Target: a density of 8.922 g/cm³ for Ta2NbWO8 (C2/m), within 0.020 g/cm³, to be reached by adjusting the biaxial strain in the (001) plane. Runs use PBE in Quantum ESPRESSO. Possible settings: -2.4, -1.2, 0, +1.2 and +2.4 % only.

First run at 0 % gives 9.009 g/cm³. Stretching a crystal usually lowers its density. With the current value too high, that points to +1.2 %, which gives 8.930 g/cm³. Close enough to 8.922 g/cm³, and the search stops here.